Among 13 crystals that contain gallium, we looked for one with a band gap of 1.5 eV, within 0.1 eV. The band gap was calculated with WC in FLEUR MaX-R8.1, candidate by candidate. The geometries came from an earlier relaxation with r2SCAN.

The table below lists the known mean atomic mass of each candidate.

<table>
<tr><th>candidate</th><th>mean atomic mass (u)</th></tr>
<tr><td>Ga2Au (antifluorite)</td><td>112.14</td></tr>
<tr><td>GaP (zinc blende)</td><td>50.35</td></tr>
<tr><td>Sc6GaInN8 (C2)</td><td>35.40</td></tr>
<tr><td>AlGa2Sb3 (P3m1)</td><td>88.62</td></tr>
<tr><td>Ga3As2P (Imm2)</td><td>65.00</td></tr>
<tr><td>GaAl3N4 (P3m1)</td><td>25.84</td></tr>
<tr><td>GaAs (wurtzite)</td><td>72.32</td></tr>
<tr><td>LaGa6 (Pm-3m)</td><td>79.61</td></tr>
<tr><td>Nb2GaC (P6_3/mmc)</td><td>66.89</td></tr>
<tr><td>Ga3B2N5 (I-4m2)</td><td>30.08</td></tr>
<tr><td>Sc3Al3Ga2Ru (P-62m)</td><td>50.70</td></tr>
<tr><td>Sc2GaInN4 (Cmmm)</td><td>41.31</td></tr>
<tr><td>NaGaSe2 (R-3m)</td><td>62.66</td></tr>
</table>

The choice followed earlier results for crystals that contain gallium. In these, the band gap was mostly smaller where the mean atomic mass was higher. The search began with Ga3B2N5, which gave 2.9 eV. That was too high. So a crystal with a higher mean atomic mass came next: NaGaSe2, with 62.66 u. It gave 0.5 eV. We drew a straight line through the last two results. It reached the target at a mean atomic mass of about 49.08 u. The closest remaining candidate was GaP (50.35 u). It gave 1.5 eV. This was the one. It met the target of 1.5 eV, and the search ended after three runs.